At which shear strain between [1-100] and [11-20] does the minimum direct gap of Al3AsP2 (P3m1) reach 2.155 eV, within 0.020 eV? I answer this question with PBE calculations in PySCF 2.15.1. All structures come from an earlier relaxation with LDA. I can only run the calculation at the following settings: 0, +2.25, +4.5 and +6.75 %.

My first run is at 0 %. The result is 2.538 eV. At the extreme setting I started from, the result was too high. With just one direction left open, +2.25 % is next, and it gives 2.433 eV. A straight line through the last two runs reaches the target at about +8.2 %. The nearest setting available is +6.75 %, which gives 2.156 eV. With this I have reached 2.155 eV within the tolerance, after three runs in all.

For reference, here are all the runs from this section, in the order I carried them out.

```
strain (%),minimum direct gap (eV)
0,2.538
2.25,2.433
6.75,2.156
```